## Which of the crystals that contain silicon has the wanted refractive index

Which of 13 crystals that contain silicon has a refractive index of 3.18, within 0.06? The refractive index is calculated with r2SCAN in the unnamed plane-wave code, one candidate at a time.

We begin from earlier calculations, which give the following minimum direct gap for the candidates.

| candidate | minimum direct gap (eV) |
|---|---|
| SiO2 (P6_222) | 6.49 |
| Si9Ge3N16 (P1) | 4.62 |
| K2SiF6 (Fm-3m) | 8.60 |
| Si5GeN8 (R-3m) | 3.05 |
| HfSi3O8 (Immm) | 4.29 |
| ZrSi7C8 (Pm) | 2.16 |
| SiC2N4 (Pn-3m) | 4.83 |
| Lu2Si2O7 (P2_1/m) | 5.83 |
| CdSiO3 (R-3) | 3.25 |
| Zn2SiGeP4 (I-4) | 1.66 |
| Si7SnC8 (P3m1) | 2.87 |
| MgCdSi2P4 (I-4) | 1.73 |
| La2CdSiO6 (R-3) | 4.79 |

The choice is guided by earlier results for crystals that contain silicon, in which a larger minimum direct gap mostly comes with a lower refractive index. Our first choice is Si9Ge3N16, and its refractive index is 2.05. To bring the value up, we pick a crystal whose minimum direct gap is smaller: Zn2SiGeP4, at 1.66 eV. The result is 3.17. Its value matches the target of 3.18 within the tolerance, and the search stops after two runs.